Which of 10 crystals of space group C2/m that contain nickel has a density of 8.213 g/cm³, within 0.400 g/cm³? To find out, the density is calculated with PBE in the unnamed plane-wave code, one candidate at a time.

The following table lists the known mean atomic mass of each candidate.

```
candidate  mean atomic mass (u)
Fe4Ni                     56.41
FeNi                      57.27
Co3NiSi8                  38.35
CoNiPd2O4                 49.31
NiCu2Pt                   95.22
Ni3Pt2                   113.25
MnNiPd2O4                 48.81
Co4NiSi10                 38.35
NiPtRu2                  113.98
Nb3Ni8                    68.02
```

A pattern from earlier results for crystals of space group C2/m that contain nickel helps here: those whose mean atomic mass is higher mostly have a density that is higher. For Nb3Ni8, the first candidate, the result is 8.943 g/cm³. That is too high, so the next candidate should have a lower mean atomic mass: FeNi, at 57.27 u. It gives 8.373 g/cm³. The value lies within the tolerance, which makes this crystal the answer to the search.